We want the strain along [100] under uniaxial stress at which SiGe (Imm2) has a mean nearest-neighbour distance of 2.388 Å, within 0.001 Å. The calculations for this are done with Tersoff in LAMMPS. One practical point before we go on: calculations can be done only at -1.6, -0.8, 0, +0.8 and +1.6 %.

The first run, at 0 %, gives 2.392 Å. The current result is too high. We can use what we know, namely that stretching a crystal usually moves its atoms apart, to pick −1.6 % as the next setting. It gives 2.383 Å.

A linear estimate based on the last two runs points to about −0.71 %. At −0.8 %, the nearest available setting, the result is 2.388 Å. This result is within the tolerance, and we are done after three runs.